We want to find, among 9 crystals of space group Cmcm, one with a band gap of 2.2 eV give or take 0.2 eV. Each candidate is calculated in turn using GPAW with HSE06@PBE. The structures used here were relaxed beforehand with r2SCAN. To guide the choice, here is the known mean atomic mass of each candidate.

| candidate | mean atomic mass (u) |
|---|---|
| ZrAl2O5 | 28.15 |
| CsLuCdTe3 | 133.85 |
| Si3Sn | 50.74 |
| Hf3N2O3 | 76.44 |
| KNaCl2 | 33.25 |
| RbAuSe | 120.47 |
| CsAg2BrCl2 | 83.24 |
| NaSbO3 | 38.55 |
| CaSO4 | 22.69 |

In earlier results for crystals of space group Cmcm, the band gap was mostly smaller where the mean atomic mass was higher. We use that to pick the next candidate.

Our first calculation is for CsAg2BrCl2, with a result of 3.5 eV.

We need to come down, so we try RbAuSe, whose mean atomic mass of 120.47 u is higher. The calculation gives 2.6 eV.

Too high, so we pick a candidate with a higher mean atomic mass. CsLuCdTe3 has 133.85 u and gives 2.3 eV.

That matches 2.2 eV within the tolerance, so this crystal is the one, found after three runs.